The exercise asked which of 11 crystals of space group F-43m had a formation energy of -1.392 eV/atom, within 0.070 eV/atom. The formation energy was calculated with SevenNet-l3i5 in SevenNet, one candidate at a time. Each candidate's mean nearest-neighbour distance had been calculated earlier. The values were as follows.

```
candidate,mean nearest-neighbour distance (Å)
LiZr4CuS8,2.4096
HfTaW4,2.8234
ZrInNi4,2.5751
MgAl4CdO8,1.9614
MgGa4CdO8,2.0317
Nb4AlTe8,2.7184
SrCrPbBiSe6,2.7382
ZnCoRuGe,2.5614
GdCdHgPt,3.0656
MgIn4CdO8,2.1594
AlInP2,2.4374
```

Among crystals of space group F-43m, earlier results showed that the formation energy was mostly higher where the mean nearest-neighbour distance was larger. The search followed this trend. A first run was made for AlInP2, giving -0.417 eV/atom. Since the last result was too high, a candidate with a smaller mean nearest-neighbour distance was taken. For MgGa4CdO8 (2.0317 Å), -1.869 eV/atom was obtained. The linear estimate from the last two runs was a mean nearest-neighbour distance of about 2.1650 Å. Among the crystals left, MgIn4CdO8, at 2.1594 Å, was nearest, and its calculation gave -1.664 eV/atom. From the last two results, a linear estimate gave a mean nearest-neighbour distance of about 2.3288 Å. Of those not yet calculated, LiZr4CuS8 was nearest at 2.4096 Å. It gave -1.427 eV/atom. The search was finished after four runs: the value for LiZr4CuS8 came to -1.427 eV/atom.